Search among crystals that contain zirconium for a target density

Goal: find among 14 crystals that contain zirconium a crystal whose density is 4.0 g/cm³, within 0.1 g/cm³. Each candidate was calculated separately with rVV10 in the unnamed plane-wave code.

The candidates and their already known mean atomic masses were as follows.

| candidate | mean atomic mass (u) |
|---|---|
| ZrCu2Cl6 (R-3) | 47.9 |
| ZrHf2VSe8 (P-3m1) | 94.2 |
| Zr3TiSe4S4 (Cm) | 63.8 |
| ZrHf3Se12 (Cm) | 98.4 |
| ZrSnS4 (P2/m) | 56.4 |
| ZrMoSe4 (P2/m) | 83.8 |
| Zr2TiWTe8 (C2/m) | 119.6 |
| Zr2SeS3 (P3m1) | 59.6 |
| Zr3HfSe12 (Cm) | 87.5 |
| Zr4Te3Se4S (Pm) | 91.3 |
| ZrN (rock salt) | 52.6 |
| Zr3Si4Ge4C3 (R3m) | 50.9 |
| ZrO2 (R-3m) | 41.1 |
| Zr4Ti4Ag3Hg (I4mm) | 90.0 |

The choice followed earlier results for crystals that contain zirconium, in which a higher mean atomic mass was mostly accompanied by a higher density. We started with ZrMoSe4, which gave 6.0 g/cm³. The value was above the target. We moved to a lower mean atomic mass and took ZrCu2Cl6 (47.9 u), which gave 3.4 g/cm³. Joining the last two results by a straight line gave a mean atomic mass of about 56.2 u. We took ZrSnS4, the nearest remaining candidate at 56.4 u, and got 4.0 g/cm³. It was within the tolerance, so this crystal was the one sought and the search stopped.